### Determination of the share of Ge replaced by Si at which VMoGe4 (Cmme) attains a specified mean nearest-neighbour distance

The question considered is which share of Ge replaced by Si brings the mean nearest-neighbour distance of VMoGe4 (Cmme) to 2.596 Å, with a tolerance of 0.005 Å. It is answered by r2SCAN calculations in the unnamed plane-wave code. Calculations are available only at the following settings: 0, 25, 50, 87.5 and 100 %.

A first calculation at 0 % gives 2.653 Å. The search began at the end of the range of settings. That result exceeded the target, which leaves settings in only one direction. Accordingly, 25 % followed, with a result of 2.618 Å. A straight line through the last two runs reaches the target at about 41 %. The nearest available setting is 50 %, which gives 2.598 Å. This is within the tolerance, and the search ends here.